To find the strain along [001] under uniaxial stress that brings the maximum zone-centre phonon frequency without LO shift of ZrO2 (P4_2/nmc) to 682.70 cm⁻¹ (tolerance 2.00 cm⁻¹), we ran a series of PBEsol calculations in SIESTA. Within this study, runs can be made at -3, -1.5, 0, +1.5 and +3 % and at no other setting.

At 0 %, the initial calculation yields 646.20 cm⁻¹. To establish a direction after this too-low value, we calculated at -1.5 %, obtaining 662.70 cm⁻¹.

A straight line through the last two runs reaches the target at about -3.3 %. The nearest available setting, -3 %, gives 682.72 cm⁻¹. This lies within the tolerance, and the search for 682.70 cm⁻¹ ended after three runs.